Setting uniaxial strain along z so that Sr (fcc) has the wanted volume per atom

Search over uniaxial strain along z for Sr (fcc): the volume per atom should come to 50.74 Å³ within 0.05 Å³. Calculations: PBEsol, the unnamed code. Runs are limited to -3, -2.5, -2, -1.5, -1, -0.5, 0, +0.5, +1, +1.5, +2, +2.5 and +3 %.

Starting at +0.5 %, the result is 52.19 Å³. Current value: too high. It is known that stretching a crystal usually gives it more volume. This points to -1.5 % as the next setting, and it gives 51.16 Å³.

The last two points put the target near -2.32 % on a straight line. Run at -2.5 %, the nearest available, gives 50.64 Å³. Bracketed by -2.5 % and -1.5 %. Next run at -2 %, between them, gives 50.90 Å³. The target of 50.74 Å³ falls between the results of two adjacent settings, -2.5 % and -2 %. Both miss the tolerance, so the search stops without a match. The best available is -2.5 % at 50.64 Å³. A linear estimate places the target at about -2.31 %.